The effective hole mass of crystals of four elements: selection of a crystal with the wanted value

The effective hole mass is calculated with TPSS in VASP for one candidate at a time, until one of 11 crystals of four elements gives 0.5 mₑ within 0.1 mₑ. Structures relaxed beforehand with r2SCAN were used.

Values of minimum direct gap already calculated for the candidates are collected in the following table.

```json
[
  {"candidate": "KYSn2O6 (P4/mmm)", "minimum direct gap (eV)": 2.582},
  {"candidate": "Li14P2N6O3 (P-3)", "minimum direct gap (eV)": 4.128},
  {"candidate": "La2LuAlO6 (C2/m)", "minimum direct gap (eV)": 4.063},
  {"candidate": "TiSnPb2O6 (Pmm2)", "minimum direct gap (eV)": 2.382},
  {"candidate": "Mg6Te4SeS (P3)", "minimum direct gap (eV)": 2.277},
  {"candidate": "MgZnCd2Te4 (Cm)", "minimum direct gap (eV)": 1.312},
  {"candidate": "Mg4SiGeO8 (P3m1)", "minimum direct gap (eV)": 4.242},
  {"candidate": "Y2CdP2Br2 (R3m)", "minimum direct gap (eV)": 0.596},
  {"candidate": "HfTiPb2O6 (P4mm)", "minimum direct gap (eV)": 2.835},
  {"candidate": "Sc2AlInN4 (Cmmm)", "minimum direct gap (eV)": 0.974},
  {"candidate": "HfSnPb2O6 (Pmm2)", "minimum direct gap (eV)": 2.830}
]
```

Earlier results for crystals of four elements show that those with a larger minimum direct gap mostly have a larger effective hole mass. This is used to guide the choice of candidates.

1. For KYSn2O6, the first candidate, the effective hole mass comes out as 1.6 mₑ.
2. Too high. A smaller minimum direct gap is chosen next, that of MgZnCd2Te4 (1.312 eV), which yields 0.3 mₑ.
3. Too low. A larger minimum direct gap is chosen next, that of Mg6Te4SeS (2.277 eV), which yields 0.5 mₑ.

This matches 0.5 mₑ within the tolerance, so the search is concluded with this crystal.